Searching crystals that contain barium for a target band gap

This section searches 14 crystals that contain barium for one whose band gap is 3.540 eV, within 0.100 eV. Each candidate is calculated in turn with LDA in VASP 6.6.1. The calculations start from structures that had been relaxed beforehand with PBEsol. The table below gives the known mean atomic mass of each candidate.

```
candidate	structure	mean atomic mass (u)
BaTa3O6	R3m	78
BaFe2S2O	Pmmn	55
BaTi2Sb2S	P4/mmm	85
BaMn2Sb2	I4/mmm	98
BaSrHg10	P6/mmm	186
Ba2TiPbO6	P4/mmm	63
BaSrIrO4	I4mm	69
BaSrZrSnO6	Pmmm	53
Ba2TiSnO6	Pmm2	54
Ba2In2O5	Ima2	65
BaCaTi2O6	P4/mmm	37
Ba2In2O5	Pmm2	65
Ba2LaTaO6	C2/m	69
BaSnF6	R-3	46
```

Since earlier results for crystals that contain barium show that those with a higher mean atomic mass mostly have a smaller band gap, the mean atomic mass of each candidate offered a guide to where its band gap would lie.

The first result is that of BaTi2Sb2S: 0.000 eV. The result is too low. Turning to a lower mean atomic mass, the next candidate is BaSnF6 (46 u), which gives 5.623 eV. According to a straight line through the last two results, a mean atomic mass of about 60 u should meet the target. The closest of the remaining crystals is Ba2TiPbO6, with 63 u, which gives 0.197 eV. The last two results, joined by a straight line, point to a mean atomic mass of about 53 u. Running BaSrZrSnO6 (53 u), the nearest remaining, gives 3.552 eV. This crystal is the one that was looked for, and the search ends after four runs.